For GeBi2Te4 (R3m), which biaxial strain in the (0001) plane brings the minimum direct gap to 0.404 eV, within 0.020 eV? We calculate it with r2SCAN+rVV10, using the unnamed code. Any run has to use one of -3, -1.5, 0, +1.5 and +3 %. Settings in between are not available.

The first calculation is at 0 %, and it gives 0.491 eV. This is above the target, and one run is not enough to know which way to move. At +3 % the result is 0.275 eV. Drawing a line through the last two points puts the target near +1.2 %. We take +1.5 %, the closest option, and get 0.391 eV. This is close enough to 0.404 eV, within the tolerance. The search ends after three runs.